Finding the pressure that gives Rb2Te (P6_3/mmc) a chosen density

Which pressure brings the density of Rb2Te (P6_3/mmc) to 5.311 g/cm³, give or take 0.050 g/cm³? Runs with LDA in GPAW settle it. The available runs cover 0, 1.5, 3, 4.5 and 6 GPa and nothing in between.

A first run at 3 GPa returns 4.913 g/cm³.

It is known that pressure raises the density. With the current value too low, the search moves to 4.5 GPa and obtains 5.134 g/cm³.

A straight line through the last two runs reaches the target at about 5.7 GPa. The nearest available setting is 6 GPa, which gives 5.328 g/cm³.

With the target reached within the tolerance, no further runs are needed. In total the search took three runs.

The following table collects each run described so far, from first to last.

| pressure (GPa) | density (g/cm³) |
|---|---|
| 3 | 4.913 |
| 4.5 | 5.134 |
| 6 | 5.328 |